We seek a crystal with a Debye temperature of 103.5 K, within 5.0 K, among 12 crystals that contain gold. Each candidate is calculated in turn with PET-MAD-S 1.6, using UPET.

For each candidate the mean atomic mass is known in advance, as listed below.

| candidate | structure | mean atomic mass (u) |
|---|---|---|
| Cs3RbAu4 | Im-3m | 159.0 |
| In2AuSb3 | P-3m1 | 132.0 |
| InAu2Sb | P-6m2 | 157.6 |
| Ag2AuSb | P-3m1 | 133.6 |
| Cu3AuSn4 | C2/m | 107.8 |
| AlGa2Au3Te6 | Cm | 126.9 |
| Cu2AgAu | I4/mmm | 108.0 |
| Rb2KAu3Sb2 | R-3m | 130.6 |
| InAu5 | R32 | 183.3 |
| Li2Ag3Au3 | P-3m1 | 116.0 |
| Li3AuBr4 | I4/mmm | 67.2 |
| ScAuGe | half-Heusler | 104.9 |

In crystals that contain gold, the Debye temperature and the mean atomic mass have mostly varied in opposite directions in earlier results. The search relies on this tendency when choosing candidates.

The calculation begins with ScAuGe and yields 258.4 K. Since the result is too high, a candidate with a higher mean atomic mass is chosen. Cs3RbAu4 has a mean atomic mass of 159.0 u and gives 104.1 K. With this result the sought crystal is found. The search is complete.